## Looking through crystals that contain zinc for the target maximum zone-centre phonon frequency without LO shift

Goal: find which of 9 crystals that contain zinc has a maximum zone-centre phonon frequency without LO shift of 582 cm⁻¹, within 8 cm⁻¹. We calculate the maximum zone-centre phonon frequency without LO shift one candidate at a time with PBEsol in VASP 6.6.1.

Earlier calculations give the bulk modulus for each candidate, listed in the table below.

```
candidate   structure  bulk modulus (GPa)
Zn3Se2S         I-4m2               69.48
CaZn5O6            R3              124.14
Ca3ZnO4         Pm-3m              124.97
Zn4TeS3          P3m1               68.30
ZnCd2Te3         Imm2               44.28
Mg2Zn2Te3S         Cm               46.66
MgZnHg2Se4       Pmm2               53.26
ZnSe         wurtzite               65.50
Zn6Te3SeS2       P31m               59.14
```

The choice follows a trend from earlier results: in crystals that contain zinc, the bulk modulus and maximum zone-centre phonon frequency without LO shift mostly rise together, so a higher bulk modulus points to a higher maximum zone-centre phonon frequency without LO shift. We start with Mg2Zn2Te3S and get 342 cm⁻¹. The result lies below the target. Next is CaZn5O6, whose bulk modulus is higher (124.14 GPa), and it yields 579 cm⁻¹. That settles it. This crystal is the one sought, found after two runs.